### A set maximum zone-centre phonon frequency without LO shift sought among crystals of space group I4/mmm

Of 11 crystals of space group I4/mmm, one was sought with a maximum zone-centre phonon frequency without LO shift of 753.2 cm⁻¹, within 20.0 cm⁻¹. The maximum zone-centre phonon frequency without LO shift was calculated candidate by candidate, using CHGNet 0.3.0 in the chgnet package.

The table below records the mean nearest-neighbour distance of the candidates, taken from earlier calculations.

```
candidate	mean nearest-neighbour distance (Å)
SrC2	1.77
Ba2Fe2H2Se2O	2.49
Th2SbN2	2.60
Sr2SnO4	2.16
Bi2TeO2	2.58
La2CoO4	2.23
Sr2TiO4	2.13
Sr2ZrO4	2.19
Bi2SO2	2.51
Bi2SeO2	2.54
AlAu2	2.69
```

The next candidate was chosen using earlier results for crystals of space group I4/mmm, in which a larger mean nearest-neighbour distance mostly came with a lower maximum zone-centre phonon frequency without LO shift.

Started with SrC2, which gave 1773.2 cm⁻¹. Above target, so the search went to Ba2Fe2H2Se2O, whose mean nearest-neighbour distance of 2.49 Å is larger. Result: 747.7 cm⁻¹. That matched the target of 753.2 cm⁻¹ within the tolerance, and the search among crystals stopped here.